## Adjusting the share of Se replaced by S to reach a target band gap in Se (P3_121)

We look for the share of Se replaced by S at which Se (P3_121) has a band gap of 1.56 eV. A result within 0.06 eV of this counts as a match. All runs use PBE+D3(BJ) in VASP 6.6.1. It helps to know from the start that runs are possible only at 0, 33.3, 66.7, 83.3 and 100 % and at no setting in between.

As a starting point we choose 33.3 %, and the calculation gives 0.95 eV.

The result is lower than we want, but one run cannot tell us the direction to take. We therefore make a second run at 83.3 %, which gives 1.56 eV.

Because this is within the tolerance, the search is finished after two runs.